**Tuning Fe3Ni5 (P2/m) to a chosen net spin moment per atom by varying the share of Ni replaced by Au**

This search asks which share of Ni replaced by Au gives Fe3Ni5 (P2/m) a net spin moment per atom of 1.05 μB, within 0.01 μB. The calculations are done with LDA (VWN) in FLEUR. Before these calculations, all structures had been relaxed with LDA. Runs can be done at 0, 40, 60, 80 and 100 %, but not at any setting in between or beyond.

Our starting point is 60 %, which gives 1.12 μB. The value is above the target, but one run alone cannot tell us which way to move. A second run at 100 % gives 1.05 μB. That is close enough to the target of 1.05 μB, so the search ends after two runs.